# Locating the pressure at which RbAgI2 (P-3m1) attains a given density

Using WC in SIESTA 5.4.2, we determined the pressure required for the density of RbAgI2 (P-3m1) to equal 5.783 g/cm³ within 0.030 g/cm³. Runs are available at 0, 1, 2, 3 and 4 GPa and at no other settings.

An initial calculation at 0 GPa returned 5.149 g/cm³. The next setting, 1 GPa, was selected on physical grounds: the value so far was too low, and pressure raises the density. This run gave 5.352 g/cm³. From a linear estimate through the last two runs, the target should be reached at roughly 3.1 GPa. At 3 GPa, the closest accessible setting, the value was 5.691 g/cm³. A straight line through the last two points reaches the target at about 3.5 GPa. The nearest available setting is 4 GPa, which gave 5.835 g/cm³. No setting met the tolerance. The target of 5.783 g/cm³ lies between the results for 3 GPa and 4 GPa, which are neighbouring settings, but neither result is close enough. The nearer of the two is 4 GPa, with 5.835 g/cm³, and linear interpolation between them places the target at about 3.6 GPa.